The aim here is to find the biaxial strain in the (001) plane at which Ba4Ti5PbO15 (P4/mmm) attains a minimum direct gap of 1.851 eV, to within 0.006 eV. The answer comes from calculations with PBE, run in Quantum ESPRESSO. Calculations are available only at the following settings: 0, +0.75, +1.5 and +2.25 %.

The first run, at 0 %, gives 1.966 eV.

With the extreme setting of the first run giving too high a result, every remaining candidate lay on a single side of it. Of these, +0.75 % was tried next, and the calculation returned 1.923 eV.

A straight line through the previous two results meets the target at approximately +2.01 %. Running at the nearest available setting, +2.25 %, gives 1.847 eV.

The result falls within the tolerance, which concludes the search.